## What biaxial strain in the (001) plane gives GaAl3N4 (Pm-3m) the band gap we want?

We want the biaxial strain in the (001) plane at which GaAl3N4 (Pm-3m) has a band gap of 2.80 eV, to within 0.02 eV, and we find it with LAK calculations in VASP. Results can be obtained for 0, +0.75, +1.5 and +2.25 % and nothing in between.

A first calculation at 0 % yields 2.91 eV. The opening run sat at one end of the range of settings, and its value was too high. With only one direction left to explore, we move to +0.75 %, which produces 2.79 eV. That is close enough, and the search ends.